I wanted to find the pressure at which AlInSbP (Pmm2) has a volume per atom of 27.268 Å³, give or take 0.040 Å³, and used r2SCAN in VASP to get there. Runs are only possible at 0, 0.5, 1 and 2 GPa, so I'll stick to those.

At 1 GPa the first calculation gives 26.832 Å³.

The current value is too low. I went to 0.5 GPa because pressure lowers the volume per atom, and that run returned 27.039 Å³.

A linear estimate from the last two runs gives roughly -0.05 GPa, so the next run was at 0 GPa, the closest I can do, with 27.256 Å³.

Since this is within the tolerance, I ended the search here.